Picking a crystal by band gap among films that contain magnesium

Which of 15 films that contain magnesium has a band gap of 0.313 eV, within 0.070 eV? The band gap is calculated with PBEsol in VASP, one candidate at a time. From earlier calculations, the mean nearest-neighbour distance is already known for each candidate:

| candidate | crystal structure | film | mean nearest-neighbour distance (Å) |
|---|---|---|---|
| Mg3P2(11-20) | P-3m1 | 12.4 Å | 2.554 |
| MgZrInRu(110) | P4mm | 9.3 Å | 2.731 |
| Mg3Bi(111) | Cu3Au type | 13.2 Å | 3.183 |
| Mg2SeS(100) | Pmmn | 9.4 Å | 2.536 |
| LiMgN(101) | P4_2/mmc | 11.5 Å | 2.088 |
| Mg2Si(111) | antifluorite | 7.3 Å | 2.698 |
| MgSiO3(11-20) | R3c | 9.7 Å | 1.747 |
| MgSnPbSe3(11-20) | P3m1 | 8.3 Å | 2.692 |
| Sr3CaMg2P3Br3(110) | – | 9 Å, Mg at the surface | 2.924 |
| Li2MgTl(110) | Heusler | 9.4 Å | 2.946 |
| MgTaN2(110) | P4/mmm | 6.5 Å | 2.104 |
| Mg2PbSe3(001) | – | 9 Å, Mg at the surface | 2.829 |
| Mg2AgPt(110) | P4/mmm | 4.4 Å | 2.715 |
| Mg3ZnCd2Te6(010) | Cm | 13.6 Å | 2.709 |
| MgSc(110) | CsCl type | 5.0 Å | 3.015 |

Among films that contain magnesium, earlier results show that a larger mean nearest-neighbour distance mostly goes with a smaller band gap. We use this to choose the next candidate.

1. The search begins with Mg3Bi(111), whose band gap is 0.000 eV.
2. Since the result is too low, we pick a crystal with a smaller mean nearest-neighbour distance, namely MgSc(110) (3.015 Å), and get 0.000 eV.
3. Too low. A smaller mean nearest-neighbour distance is needed, so Sr3CaMg2P3Br3(110) (2.924 Å) is next, giving 0.000 eV.
4. That is too low, so the next candidate should have a smaller mean nearest-neighbour distance: Mg2PbSe3(001), with 2.829 Å. It gives 0.268 eV.

Here the search ends, since this is the crystal we wanted.